## The volume per atom of crystals that contain sulfur and how to select by it

We want to find, among 16 crystals that contain sulfur, a crystal with a volume per atom of 19.5 Å³, allowing 0.5 Å³ either way. The volume per atom is calculated one candidate after another with PBE in VASP.

We begin with the mean atomic mass, already known for each candidate and collected in the table.

```
candidate            mean atomic mass (u)
MgZn2Se2S (P-3m1)                   57.51
CdZnS2 (Cm)                         60.48
Ba6Sr6Pb4SO3 (Fmm2)                112.93
Sc2PbB2S7 (R32)                     45.26
Sc2Ge2Te4S (Cm)                     86.40
Mg3Se2S (Imm2)                      43.82
BaSrLi2B6S12 (P1)                   31.29
Mg5Hg3Se4S4 (R3m)                   72.96
LiNbS3 (R3c)                        39.21
Cd2HgSe2S (Imm2)                   102.57
ZnS (rock salt)                     48.72
Mg6CuS7 (R-3m)                      30.99
CrPS2O2 (Cmmm)                      29.85
NaLiSO (P3m1)                       19.50
Bi2S3 (Pnma)                       102.83
Ta4MnS8 (P6_3/mmc)                  79.63
```

Earlier results give a useful hint here. For crystals that contain sulfur, a higher mean atomic mass mostly goes together with a larger volume per atom, so we can use the mean atomic mass of each candidate to guide the choice.

The first candidate is Mg5Hg3Se4S4, and its volume per atom comes out as 26.4 Å³. The value lies above the target, so the next candidate should have a lower mean atomic mass. We take LiNbS3, with 39.21 u, and obtain 19.6 Å³. This crystal is therefore the one we were looking for.